At which thickness of a film with (010) faces does the mean nearest-neighbour distance of Ta2W (Fmmm) reach 2.6957 Å, within 0.0020 Å? Calculations with PET-OMAD-S in UPET 0.3.1 answer this. We can compute the crystal only at 4.6, 6.9, 9.2 and 11.5 Å.

At 11.5 Å, the calculation returns 2.7366 Å. The search starts at an extreme setting, and the value there is too high. That leaves only one direction to go. Setting 6.9 Å comes next and yields 2.7302 Å. We continue in the same direction to 4.6 Å and obtain 2.6957 Å. That is within the tolerance, so the search stops here.

Every run mentioned so far appears in the table below, listed in the order it took place.

| thickness (Å) | mean nearest-neighbour distance (Å) |
|---|---|
| 11.5 | 2.7366 |
| 6.9 | 2.7302 |
| 4.6 | 2.6957 |